Among 13 crystals of 5 elements, we look for one with a bulk modulus of 61 GPa, within 4 GPa. The bulk modulus is calculated with PET-MAD-S 1.6+D3(BJ) in UPET for one candidate after another.

Below is the volume per atom of each candidate, taken from earlier calculations.

```
candidate	volume per atom (Å³)
MgZn2CdTeS3 (Pmm2)	23.40
Bi2Sb2TeSe3S2 (Pm)	28.03
YAlGa3In3N8 (Pm)	13.44
Cs2NbW2SbO12 (C2/m)	15.32
Al2In2SbAs2P (Pm)	26.02
Y2Sc2GaInN6 (C2)	12.34
Al4Cu4TeSe3S4 (P1)	20.20
AlGaIn2As2P2 (Fmm2)	23.84
Ti2PdPtSiGe (Pmm2)	16.78
AlGaIn4Sb2As4 (C2)	28.13
Y2AlGa3In2N8 (Pm)	13.78
Ga2CuAgTe3Se (Pc)	27.25
MgZn3Si2Ge2N8 (P1)	10.78
```

For crystals of 5 elements, earlier results suggest that volume per atom and bulk modulus mostly move in opposite directions. A candidate with a larger volume per atom is therefore likely to have a lower bulk modulus, and we choose accordingly.

First we calculate AlGaIn2As2P2 and find 68 GPa. Too high, then, and so the next candidate should have a larger volume per atom. We take Al2In2SbAs2P (26.02 Å³) and find 61 GPa. This is the crystal we were looking for, and the search ends here after two runs.